Selection of a crystal by minimum direct gap from crystals that contain selenium

Among 10 crystals that contain selenium, one with a minimum direct gap of 0.48 eV, within 0.06 eV, was sought. Candidates were calculated one after another with PBEsol in FLEUR MaX-R8.1. Structure relaxation had been done earlier with PBE.

The mean atomic mass of each candidate was already known and is listed below.

```
candidate      structure  mean atomic mass (u)
LaCuSeO           P4/nmm                  74.4
Mg3HgSeS3           P3m1                  56.1
Na3BiSe3           P2_13                  73.6
Li2Se       antifluorite                  31.0
ScZn2CuSe4         I-42m                  69.4
AlAgSeS       I2_12_12_1                  61.5
AlCuSiSe4            I-4                  62.1
Zn2TeSe             P3m1                  84.3
Pb2TeSe           P4/mmm                 155.2
MgZn3Se4            Pmm2                  67.0
```

Earlier results for crystals that contain selenium showed that those with a higher mean atomic mass mostly had a smaller minimum direct gap. This trend guided the choice of candidates.

1. The first candidate was Pb2TeSe, with a calculated minimum direct gap of 0.17 eV.
2. Below target, so the search moved to a lower mean atomic mass: Zn2TeSe (84.3 u) gave 0.36 eV.
3. A straight line through the last two results put the target at a mean atomic mass of about 39.5 u. Of the remaining candidates, Li2Se came nearest (31.0 u) and gave 3.24 eV.
4. Linear estimate of the mean atomic mass at the target: about 82.1 u. Nearest remaining candidate: LaCuSeO (74.4 u). Result: 1.40 eV.

Across four runs, the closest result was 0.36 eV, obtained for Zn2TeSe. The search rule and these results indicated that the wanted crystal should have a mean atomic mass between 74.4 u and 84.3 u. None of the untried candidates fell between these values, so the search ended without a match.